To find which of 9 crystals of two elements reaches a transverse speed of sound of 3.688 km/s (within 0.090 km/s), I calculated candidates one after the other using rSCAN in GPAW.

Below is the mean atomic mass of each candidate, which was known beforehand.

| candidate | structure | mean atomic mass (u) |
|---|---|---|
| AlSb | zinc blende | 74 |
| AlN | rock salt | 20 |
| CuI | zinc blende | 95 |
| PbTe | rock salt | 167 |
| TlBr | rock salt | 142 |
| InAs | zinc blende | 95 |
| BaS | rock salt | 85 |
| CuCl | zinc blende | 49 |
| GaP | zinc blende | 50 |

Among crystals of two elements, a higher mean atomic mass has mostly gone with a lower transverse speed of sound in earlier results. That steered which candidate I picked next.

I started with BaS, which gave 2.503 km/s.

With the result too low, GaP came next because of its lower mean atomic mass (50 u). It gave 3.722 km/s.

That puts it within the tolerance, so I stopped the search with this crystal.